The question addressed here is at which pressure the lattice parameter a of LuH2 (fluorite) equals 4.8766 Å to within 0.0060 Å. Calculations with r2SCAN in the unnamed plane-wave code are used to answer it. The available runs are restricted to the settings 0, 2, 4 and 8 GPa.

Starting at 0 GPa, the calculation returns 4.9927 Å.
The last value was too high. Because pressure usually shortens the lattice parameters, the search continued at 2 GPa, where the value is 4.9600 Å.
A straight line through the last two runs reaches the target at about 7.1 GPa. The nearest available setting is 8 GPa, which gives 4.8747 Å.
With this result the target of 4.8766 Å is met within the tolerance, and the search ends.